This section describes a search for the biaxial strain in the (10-10) plane that brings the density of states near the Fermi level of Si4GeSnC4 (P3m1) to 0.197 states/eV per atom, within a tolerance of 0.005 states/eV per atom. All runs used PBEsol in GPAW. Only the settings -2, -1, 0, +1 and +2 % are accessible in these calculations.

The search begins at -2 %, with a result of 0.120 states/eV per atom. Because the first run was made at an extreme setting and its value came out too low, the search can move in one direction only. With 0 %, the result is 0.165 states/eV per atom.

Fitting a straight line to the last two points gives an estimate of about +1.4 %. The next run is at the nearest available setting, +1 %, and gives 0.194 states/eV per atom. This is within the tolerance, so the search is complete.